**Screening crystals that contain zirconium by formation energy**

To find which of 13 crystals that contain zirconium comes within 0.0700 eV/atom of a formation energy of −0.5720 eV/atom, I ran PET-OMat-S in UPET for one candidate at a time.

Previous calculations provide the volume per atom for all candidates, as follows:

```
candidate	structure	volume per atom (Å³)
Zr2Si2GeSnN8	Pm	14.1
Zr2Si3Ge3C2	R3m	17.8
Zr2HfTiN4	P4/mmm	11.5
BaZrPt4	F-43m	19.7
Zr2HfTiN2	Amm2	15.1
ZrHf5N6	P2/m	11.7
ZrMn6Al3As3	P-6m2	14.2
ZrTi2V2N5	Cm	9.9
MgZrHg6	P-6m2	22.4
ZrTaSi2	Pmc2_1	16.4
ZrAl2Sn	Pmm2	20.4
ZrNi	Cmcm	16.7
ZrHfMo4N6	R3	10.8
```

Earlier results for crystals that contain zirconium point to a rule that holds for most of them: a larger volume per atom goes with a higher formation energy. The candidates were picked on that basis. First candidate: ZrTi2V2N5, giving −1.4413 eV/atom. Since the value is too low, the next choice is Zr2HfTiN2, whose volume per atom is larger at 15.1 Å³. The result is −1.2907 eV/atom. The value is too low, so a larger volume per atom is needed. BaZrPt4, at 19.7 Å³, gives −0.5310 eV/atom. This crystal is the one being sought, so the search ends after three runs.